Choice of number of layers for a target electron affinity of PtS2 (CdI2 type)

Runs with optB88-vdW in CP2K determine at which number of layers the electron affinity of PtS2 (CdI2 type) comes to 4.90 eV, within 0.02 eV. All structures had been relaxed with PBE+D3(BJ) before these calculations. Results can be obtained for 1, 2, 3 and 4 layers, but not for intermediate or other settings.

Starting at 1 layer, the result is 4.71 eV. With the value of the first run too low at the extreme setting, the search can proceed in one direction only. It continues with 3 layers, giving 5.00 eV. With the target bracketed by 1 layer and 3 layers, the run at 2 layers gives 4.90 eV. This lies within the tolerance, and the search is complete.